**Au2S (Pn-3m): the pressure that gives a chosen band gap**

This section asks which pressure gives Au2S (Pn-3m) a band gap of 2.00 eV, within 0.01 eV, and answers it with PBE calculations in GPAW 26.7.0. Calculations can be done at 0, 1, 2 and 4 GPa and at no other setting.

The search begins at 4 GPa, with a result of 2.10 eV. A value that is too high at the outermost setting leaves a single direction open. The search therefore continues with 2 GPa and obtains 2.00 eV. This is within the tolerance, and the search ends.